This search targets a maximum zone-centre phonon frequency without LO shift of 364.9 cm⁻¹ (within 2.0 cm⁻¹) for Al2NiCu (P4/mmm), varying the biaxial strain in the (001) plane. All runs use PET-OMAD-S in UPET. Runs can be performed at 0, +1.5, +3 and +4.5 %, but not at any intermediate setting.

At 0 %, the first result is 349.6 cm⁻¹. A value that is too low at an end setting leaves only one direction open. Moving that way, we try +3 % next and find 378.1 cm⁻¹. A straight line through the last two runs reaches the target at about +1.6 %. The nearest available setting, +1.5 %, gives 364.1 cm⁻¹. This lies within the tolerance, which completes the search.